**Crystals of three elements: selection by Debye temperature**

Task: find which of 12 crystals of three elements has a Debye temperature of 95.0 K, within 20.0 K. The Debye temperature is calculated for one candidate at a time with r2SCAN in GPAW.

The mean nearest-neighbour distance of each candidate is known from earlier calculations and is listed below.

| candidate | mean nearest-neighbour distance (Å) |
|---|---|
| GaAgTe2 (I-42d) | 2.6736 |
| CsPbBr3 (cubic perovskite) | 3.2165 |
| HgZnTe2 (P3m1) | 2.6969 |
| Al3GaRu2 (C2) | 2.5693 |
| Ga4SbAs3 (P-43m) | 2.4960 |
| CdSnP2 (I-42d) | 2.5340 |
| Ga2SbAs (P-4m2) | 2.5299 |
| Cs2SnI6 (Fm-3m) | 3.1755 |
| ZnHgSe2 (P6_3mc) | 2.5098 |
| AlIn3P4 (P-43m) | 2.4513 |
| AgInTe2 (I-42d) | 2.7967 |
| Hf3TaC4 (Pm-3m) | 2.2971 |

Earlier results for crystals of three elements show that those with a larger mean nearest-neighbour distance mostly have a lower Debye temperature. This guides the choice of candidates. The search begins with GaAgTe2, for which the result is 188.1 K. This is too high, so a crystal with a larger mean nearest-neighbour distance is next: HgZnTe2, with 2.6969 Å. It gives 170.9 K. Too high. Moving to a larger mean nearest-neighbour distance, AgInTe2 (2.7967 Å) is calculated and yields 161.7 K. The value exceeds the target. Next is Cs2SnI6, which has a larger mean nearest-neighbour distance (3.1755 Å). Result: 101.1 K. Cs2SnI6 meets the target with 101.1 K, after four runs.